Among 10 crystals of space group Cm, one with a band gap of 3.71 eV, within 0.10 eV, is wanted. Calculations with rSCAN in GPAW treat one candidate at a time. The calculations start from structures relaxed with another method, PBE. The table below lists the mean atomic masses of the candidates, which are already known.

```
candidate,mean atomic mass (u)
Ca4LiGaAs4,53.67
Ti3Mo3Si5,51.99
Ti3Mo3Ge5,72.24
MgZnSi2O6,24.18
Li2CuTeS3I,53.51
AlGaO3,28.94
TaNbO5,50.55
Ti3Mo3C5,44.68
Al3Ga2SbAs2P2,55.39
Al3Ga2Sb2As2P,64.47
```

Among crystals of space group Cm, a higher mean atomic mass has in earlier results mostly gone together with a smaller band gap. The search draws on this tendency.

Starting with Ti3Mo3Si5, we obtain 0.00 eV. Too low a result points to a crystal with a lower mean atomic mass. The choice is AlGaO3, with 28.94 u. It yields 3.66 eV. With this result the target is met within the tolerance. This crystal is the answer, and the search took two runs.